Which of 14 crystals that contain arsenic has a basal-plane thermal expansion coefficient at 300 K within 0.8 ×10⁻⁶/K of 6.1 ×10⁻⁶/K? Candidates are calculated one by one with PBEsol in VASP.

The Debye temperature of each candidate is known from earlier calculations and is listed below.

| candidate | structure | elastic Debye temperature (K) |
|---|---|---|
| AlBAs2 | P-4m2 | 475 |
| SrCd2As2 | P-3m1 | 251 |
| Ca2AsI | R-3m | 247 |
| TaSiAs | P4/nmm | 439 |
| Ga2SbAs | R3m | 283 |
| Li3As | P6_3/mmc | 462 |
| GaBAs2 | P-4m2 | 446 |
| BaCd2As2 | P-3m1 | 235 |
| AlBAs2 | R3m | 467 |
| BaMg2As2 | P-3m1 | 318 |
| GaBAs2 | R3m | 437 |
| NaZnAs | P4/nmm | 279 |
| K4ZnAsP | R3m | 198 |
| Y2AsPO8 | I-4m2 | 519 |

The candidates are crystals that contain arsenic. For such crystals that contain arsenic, earlier results link a higher Debye temperature with a smaller basal-plane thermal expansion coefficient at 300 K in most cases. The choice relies on this link. The first calculation, for BaMg2As2, yields a basal-plane thermal expansion coefficient at 300 K of 11.6 ×10⁻⁶/K. The result is too high, so the next candidate has a higher Debye temperature: GaBAs2 (R3m), at 437 K. It gives 6.6 ×10⁻⁶/K. The value falls inside the tolerance. This is the crystal the search was for.